This page records a search for the thickness of a film with (11-20) faces that gives Ga2In2AsN3 (R3m) a minimum direct gap of 0.671 eV, within 0.020 eV. All runs were made with r2SCAN in VASP. The runs are restricted to 3.5, 5.3, 7.1 and 8.9 Å.

The first run is made at 7.1 Å, and 0.621 eV is obtained.

This is too low, and with one run it is not yet known which way to go. A second run is made at 5.3 Å, giving 0.671 eV. The result lies close enough to the target, and no further runs are needed. In total, two runs were made.